Density of GaBN2 (Pmm2) as a function of pressure

For GaBN2 (Pmm2), we searched for the pressure at which the density equals 4.36 g/cm³ to within 0.02 g/cm³, using rev-vdW-DF2 as implemented in VASP. Only the settings 0, 1.5, 3 and 4.5 GPa are accessible in these calculations.

The search begins at 0 GPa, with a result of 3.95 g/cm³. At this point the value is too low. It is known that pressure raises the density. Following this, we chose 3 GPa, which gives 4.25 g/cm³.

The linear estimate based on the last two runs is about 4.1 GPa. At 4.5 GPa, the nearest setting available, the result is 4.35 g/cm³. With this, the target of 4.36 g/cm³ is met within the tolerance, and the search is finished after three runs.